We seek the pressure at which Al2CoRu (Heusler) has a Fermi velocity of 5.02 ×10⁵ m/s. A deviation of 0.02 ×10⁵ m/s is accepted. The Fermi velocity is calculated with PBE, using VASP. Calculations are available only at the following settings: 0, 5, 10, 15 and 20 GPa.

The first setting is 0 GPa. It gives 4.71 ×10⁵ m/s. The value from the first run is too low. That run used the outermost setting, so nothing lies further in that direction. We therefore turn to 10 GPa, and obtain 4.93 ×10⁵ m/s. A linear estimate from the last two results points to about 14.1 GPa. We take the closest setting, 15 GPa, and obtain 5.03 ×10⁵ m/s. This is within the tolerance. No further run is needed.